**Screening crystals that contain selenium by transverse speed of sound**

Among 13 crystals that contain selenium, the task is to find one with a transverse speed of sound of 2.045 km/s, within 0.040 km/s. Candidates were run with Stillinger-Weber in LAMMPS, one by one. The candidates are listed below together with their mean atomic mass, which was already available.

| candidate | structure | mean atomic mass (u) |
|---|---|---|
| Hg6TeSe3S2 | C2 | 136.0 |
| ZnHg2Se3 | I-4m2 | 117.2 |
| Zn5CdTeSe3S2 | Cm | 72.3 |
| Cd5HgSeS5 | P3m1 | 83.5 |
| Cd2HgSeS2 | Cm | 94.8 |
| Zn5HgTe4Se2 | P3m1 | 99.7 |
| Hg5Te3Se2 | I-4m2 | 154.4 |
| Cd3HgTeSe3 | P3m1 | 112.8 |
| Cd8Te4SeS3 | P3m1 | 99.1 |
| Zn3Hg3Te2Se3S | P31m | 110.2 |
| ZnCd3Te2Se2 | Cmm2 | 102.0 |
| Cd2SeS | P-4m2 | 84.0 |
| ZnCd4Te2Se2S | Cm | 96.0 |

Earlier results for crystals that contain selenium show that those with a higher mean atomic mass mostly have a lower transverse speed of sound. This guides the choice of the next candidate. The search begins with Hg6TeSe3S2, which gives 1.548 km/s. Too low, so we looked for a lower mean atomic mass. The choice is Zn3Hg3Te2Se3S, whose mean atomic mass is 110.2 u, and the result is 1.853 km/s. A straight line through the last two results puts the target at a mean atomic mass of about 94.0 u. Of the crystals left, Cd2HgSeS2 comes nearest (94.8 u), and it gives 2.292 km/s. The last two results, joined by a straight line, suggest a mean atomic mass of about 103.5 u. The nearest candidate still available is ZnCd3Te2Se2 at 102.0 u. It gives 2.086 km/s. The search aimed at 2.045 km/s and ends here without a hit. The results so far, together with the rule used to choose candidates, put the mean atomic mass of the wanted crystal between 102.0 u and 110.2 u. No untried candidate lies in that window. Of the crystals computed, ZnCd3Te2Se2 came closest, with 2.086 km/s.